### Picking one of the crystals of four elements by its effective electron mass

The question was which of 10 crystals of four elements had an effective electron mass of 0.923 mₑ, within 0.030 mₑ. We calculated the effective electron mass one candidate at a time, with PBE in GPAW 26.7.0.

We started from earlier results. The table gives the minimum direct gap for each candidate.

| candidate | structure | minimum direct gap (eV) |
|---|---|---|
| Li2Al2TeSe3 | C2 | 2.635 |
| KCa4AsO3 | P-6m2 | 1.600 |
| Sc2GaInO6 | P-3m1 | 2.031 |
| LaLuAl2O6 | Imm2 | 4.452 |
| InAgPCl | P3m1 | 0.825 |
| Tl12Br8NF | P4/m | 1.064 |
| AlAgTeSe | Cc | 1.009 |
| AlGa2InO6 | Cm | 2.084 |
| BaMgTe2O7 | Ama2 | 1.975 |
| BaCaZr2O6 | Pmm2 | 3.603 |

Earlier results for crystals of four elements showed a pattern. Those with a larger minimum direct gap mostly had a larger effective electron mass. This guided the choice.

A first calculation on InAgPCl gave an effective electron mass of 0.106 mₑ. The value fell short, so we moved to a larger minimum direct gap. BaCaZr2O6, at 3.603 eV, gave 0.670 mₑ. That was too low. So a crystal with a larger minimum direct gap came next: LaLuAl2O6, with 4.452 eV. It gave 0.931 mₑ. This was the crystal we were looking for. The search stopped.